The aim was to find which of 8 crystals of space group F222 that contain arsenic had a volume per atom of 16.497 Å³, within 0.300 Å³. The volume per atom was calculated with PBEsol in VASP 6.6.1, one candidate at a time.

The table below gave the known mean atomic mass of each candidate.

| candidate | mean atomic mass (u) |
|---|---|
| CdHgAs4 | 102 |
| YTaGa2As2 | 93 |
| AlGa2Sb2As | 81 |
| AlIn2Sb2As | 96 |
| ScTaIn2As2 | 101 |
| ScTaCd2As2 | 100 |
| ScTaAl2As2 | 72 |
| ScTaGa2As2 | 86 |

Since earlier results for crystals of space group F222 that contain arsenic had mostly paired a higher mean atomic mass with a larger volume per atom, this relation was used to pick the next candidate.

1. First, AlGa2Sb2As was calculated, giving 21.410 Å³.
2. The result exceeded the target, and ScTaAl2As2, whose mean atomic mass was 72 u, was chosen for its lower mean atomic mass. It gave 16.662 Å³.

This was the crystal that had been looked for, and the search ended.